# Searching crystals of four elements for a target density

Among 12 crystals of four elements, we seek one with a density of 8.403 g/cm³ within 0.100 g/cm³. The calculations use PBE+D3(BJ) as implemented in VASP, one candidate at a time. We list the candidates together with their known mean atomic masses.

| candidate | mean atomic mass (u) |
|---|---|
| NbV3Se4S4 (P-6m2) | 57 |
| MnZnAsCl (Cm) | 58 |
| La3Sc2GaTe9 (P31m) | 115 |
| Mo4TeSeS6 (Pm) | 65 |
| Sb2As2Te3Se3 (Cm) | 101 |
| ZrSn3Se6S2 (P3m1) | 82 |
| Al2GaInSe6 (P-3m1) | 71 |
| TaPtTe2Se2 (Pm) | 132 |
| Cu2TeSe2S2 (Fmm2) | 68 |
| VInP2I2 (Pm) | 80 |
| SrSbSe2F (P4/nmm) | 77 |
| ZrPtTe2Se2 (Pm) | 117 |

In earlier results for crystals of four elements, a higher mean atomic mass usually accompanies a higher density. Candidates are chosen with this in mind.

Mo4TeSeS6 is calculated first. The result is 5.902 g/cm³.

Since the value is below the target, we try Sb2As2Te3Se3, with a higher mean atomic mass of 101 u. This gives 6.269 g/cm³.

The value lies below the target, so we move to a higher mean atomic mass. TaPtTe2Se2 has 132 u and gives 9.413 g/cm³.

By a linear estimate, the target corresponds to a mean atomic mass of about 122 u. ZrPtTe2Se2, at 117 u, is the nearest remaining choice. It yields 8.044 g/cm³.

The search ends without a match. The results so far and the search rule place the wanted crystal at a mean atomic mass between 117 u and 132 u. No untried candidate has a mean atomic mass in that range. The closest result was that of ZrPtTe2Se2, at 8.044 g/cm³.